Tuning the mean nearest-neighbour distance of SrSnO3 (I4/mcm) by pressure

At which pressure does the mean nearest-neighbour distance of SrSnO3 (I4/mcm) reach 2.1735 Å, within 0.0010 Å? Calculations with PET-OMat-S in UPET answer the question. Calculations are available only at 0, 1.5, 3 and 6 GPa.

A first run at 0 GPa yields 2.1886 Å. So far the value is too high. It is known that pressure usually brings the atoms closer together, and this points to 3 GPa as the next setting. The calculation there gives 2.1736 Å. The target is reached within the tolerance, and the search finishes here.